Which of 9 crystals of space group Immm has a net spin moment per atom of 0.384 μB, within 0.070 μB? The net spin moment per atom is calculated for one candidate at a time, with PBE in CP2K. All calculations were performed on structures previously relaxed with PBEsol. Listed below, for each candidate, is the density of states near the Fermi level as obtained in earlier calculations.

\begin{tabular}{lr}
\hline
candidate & DOS within 0.2 eV of the Fermi level (states/eV per atom) \\
\hline
Ta2CrC3 & 0.275 \\
Nb2CrCN2 & 0.530 \\
Co2Cu3 & 1.018 \\
MnFe2Co & 0.897 \\
Hf2TiS6 & 0.426 \\
TaFe2B4 & 0.507 \\
Fe2Ni & 0.750 \\
Ni2Pd & 1.526 \\
Fe2WB4 & 0.463 \\
\hline
\end{tabular}

For crystals of space group Immm, earlier results indicate that the density of states near the Fermi level and the net spin moment per atom mostly rise together. Candidates were therefore chosen on this basis. For the first candidate, Fe2Ni, a value of 1.959 μB is found. Since the value is too high, a candidate with a lower density of states near the Fermi level is chosen. Ta2CrC3 (0.275 states/eV per atom) gives 0.369 μB. The target 0.384 μB is thereby met, so this crystal was taken as the one looked for.